Screening crystals that contain sodium by mean nearest-neighbour distance

Our aim is a crystal with a mean nearest-neighbour distance of 2.8343 Å, within 0.0600 Å, among 13 crystals that contain sodium. We calculate candidates one after the other with PBEsol in Quantum ESPRESSO.

The following table gives the known mean atomic mass for each candidate.

\begin{tabular}{lr}
\hline
candidate & mean atomic mass (u) \\
\hline
Na2AlH4ClO4 (P4/nmm) & 14.7 \\
NaSbSeO (R3m) & 59.9 \\
NaO (P-62m) & 19.5 \\
NaCO2 (P2\_1/c) & 16.7 \\
K3NaI4 (Pm-3m) & 81.0 \\
NaLaTi2S6 (P4/mmm) & 45.0 \\
NaLi2Sb (Heusler) & 39.7 \\
CsRbNaYCl6 (F-43m) & 54.3 \\
Na2LiAlF6 (Fm-3m) & 19.4 \\
NaNO2 (Imm2) & 17.2 \\
NaO2 (rutile) & 18.3 \\
Na2TiO3 (Immm) & 23.6 \\
Na3CrCl6 (P-31c) & 33.4 \\
\hline
\end{tabular}

Among crystals that contain sodium, a higher mean atomic mass mostly goes with a larger mean nearest-neighbour distance, according to earlier results. The search uses this to pick candidates.

The first candidate is Na2AlH4ClO4, and its mean nearest-neighbour distance comes out at 1.3938 Å. To bring the value up, we take CsRbNaYCl6, a crystal with a higher mean atomic mass of 54.3 u. The result is 2.8413 Å. This is the crystal in question, and the search ends after two runs.